For MgAg (CsCl type), the share of Mg replaced by Cd is sought at which the volume per atom equals 17.848 Å³ within 0.020 Å³. The search uses PET-OMAD-S as implemented in UPET. Runs may be carried out at 0, 25, 50, 75 and 100 %, and at no other settings.

A first calculation at 25 % returns 17.759 Å³. Too low so far. A second run, needed to establish the direction, is made at 75 % and returns 17.985 Å³. A straight line through the last two runs reaches the target at about 45 %. The nearest available setting is 50 %, which gives 17.856 Å³. That lies within tolerance of the target of 17.848 Å³, and the search stops after three runs.